### Determination of the share of Hf replaced by Zr required for a target volume per atom in HfRe2 (P6_3/mmc)

The volume per atom of HfRe2 (P6_3/mmc) was calculated with UPET at the PET-MAD-S 1.6 level for several values of the share of Hf replaced by Zr, until a value of 17.237 Å³ was reached within 0.030 Å³. No runs are possible at settings other than 0, 25, 50, 75 and 100 %.

At 25 %, a value of 17.110 Å³ was obtained. The value was too low. To establish the direction of the change, a further run was carried out at 0 %, which gave 16.962 Å³. A linear estimate based on the last two results places the target near 46 %. The closest available setting is 50 %, at which 17.242 Å³ was obtained. This result agrees with the target within the tolerance, so that no further runs were required.